This section seeks the strain along [11-20] under uniaxial stress for which BaSrO2 (P-6m2) attains a volume per atom of 18.54 Å³, allowing a deviation of 0.02 Å³. The volume per atom is calculated with PET-MAD-S 1.6 using UPET. Runs were possible at -2, -1, 0, +1 and +2 % only, and the discussion below is confined to these settings.

The first calculation, at +1 %, gives 18.79 Å³. At 0 %, the calculation gives 18.72 Å³. This setting was selected because the preceding value was too high and because stretching a crystal usually gives it more volume.

Drawing a straight line through the two most recent results, the target would be met at approximately -2.6 %. The calculation is therefore made at -2 %, the nearest available setting, and gives 18.55 Å³. As this value is within the tolerance of the target, the search is concluded, having required three runs in total.